Which of the films with (001) faces has the wanted ionisation energy

This search goes through 12 films with (001) faces to find one whose ionisation energy is 4.96 eV, within 0.10 eV. Candidates are run one at a time with PBE in Quantum ESPRESSO.

The table below lists the band gap of every candidate, as known from earlier calculations.

```
candidate      crystal structure    film  band gap (eV)
Ga2Ge2O7(001)               C2/c   9.3 Å           2.81
LaAsO3(001)               P2_1/m  12.1 Å           2.68
Ba2PbO4(001)              I4/mmm   6.7 Å           1.45
Y2ZrCdO6(001)             P2_1/c   5.8 Å           2.24
ZrO2(001)                 P2_1/c  10.6 Å           3.93
SrTe2(001)                  Pa-3  15.9 Å           1.51
GeO2(001)                   Pbcn   7.3 Å           2.06
HfGeO4(001)               I4_1/a  10.6 Å           3.49
Ga2O3(001)                  C2/m  17.1 Å           0.98
CaZnF4(001)               I4_1/a   8.4 Å           5.01
ZnO(001)               rock salt   6.5 Å           0.70
Al4GeO8(001)                C2/m  22.8 Å           1.93
```

Among films with (001) faces, a larger band gap has mostly gone with a higher ionisation energy in earlier results, and the search uses this to choose the next candidate.

For the first candidate, Ba2PbO4(001), the calculation gives 3.75 eV.

That is too low, so the next candidate has a larger band gap: LaAsO3(001), with 2.68 eV. It gives 5.03 eV.

Its result is within the tolerance, so the search stops here with this crystal as the answer.